Tuning the band gap of InP (zinc blende) by biaxial strain in the (001) plane

At what biaxial strain in the (001) plane does the band gap of InP (zinc blende) reach 0.458 eV, within 0.004 eV? Calculations with PBE in VASP were used to find out. Calculations are available only at the following settings: -1, -0.5, 0, +0.5 and +1 %.

Starting from +0.5 %, the first result is 0.385 eV. This falls short of the target, but a single run cannot tell which way to go. A second run at −0.5 % gives 0.451 eV.

That moved toward the target without reaching it. Going further, to −1 %, gives 0.460 eV. The search is finished: the result lies within the tolerance, reached in three runs. An interpolation between the runs puts the point where the value equals 0.458 eV at about −0.889 %.